Calculations with PBE+D3(BJ) in GPAW are run on 12 films that contain phosphorus in turn. The aim is an electron affinity of 3.827 eV. The tolerance is 0.050 eV. Before these calculations, the structures had been relaxed with PBE. The following table lists the band gap of each candidate. These values come from earlier calculations.

| candidate | crystal structure | film | band gap (eV) |
|---|---|---|---|
| InP(10-10) | wurtzite | 7.3 Å | 1.256 |
| LiZnP(110) | half-Heusler | 6.1 Å | 0.813 |
| Cd2Si2As3P(11-20) | – | 8 Å, P at the surface | 0.404 |
| Li4CdP2(11-20) | R-3m | 6.6 Å | 0.921 |
| In2SbP(110) | – | 9 Å, P at the surface | 0.524 |
| In3SbAsP(11-20) | P3m1 | 8.9 Å | 0.825 |
| In3Sb2P(100) | I-4m2 | 4.5 Å | 0.789 |
| Al3GaAs3P(010) | Cm | 10.0 Å | 0.864 |
| AlB2AsP2(11-20) | P3m1 | 8.7 Å | 0.519 |
| LiBeP(100) | P4/nmm | 3.6 Å | 1.839 |
| Al2Ga2InAs2P3(010) | Cm | 8.0 Å | 1.316 |
| Ga3In2P5(100) | Imm2 | 8.0 Å | 1.446 |

Earlier results cover films that contain phosphorus. They show that a larger band gap mostly comes with a smaller electron affinity. The workflow uses this to pick candidates.

The search begins with Li4CdP2(11-20), which gives an electron affinity of 3.274 eV.

The target is higher than this result. The next choice is In2SbP(110), whose band gap is smaller, at 0.524 eV. It gives 4.256 eV.

A straight line through the last two results puts the target at a band gap of about 0.697 eV. Among the remaining candidates, In3Sb2P(100) comes nearest, at 0.789 eV. It gives 3.805 eV.

Its result matches the target of 3.827 eV within the tolerance. This crystal is the one sought.